At what biaxial strain in the (001) plane does the volume per atom of In2AsP (Pm) reach 27.98 Å³, within 0.05 Å³? Calculations with r2SCAN in VASP are used to answer this. Calculations are available only at 0, +0.8, +1.6 and +2.4 %.

A first calculation at 0 % gives 27.06 Å³.

It is known that stretching a crystal usually gives it more volume. With the value so far too low, the search moves to +1.6 %, which yields 27.69 Å³.

From a linear estimate through the last two points, the target lies at about +2.34 %. The run at the nearest available setting, +2.4 %, gives 28.00 Å³.

The target value 27.98 Å³ is reached within the tolerance, which ends the search.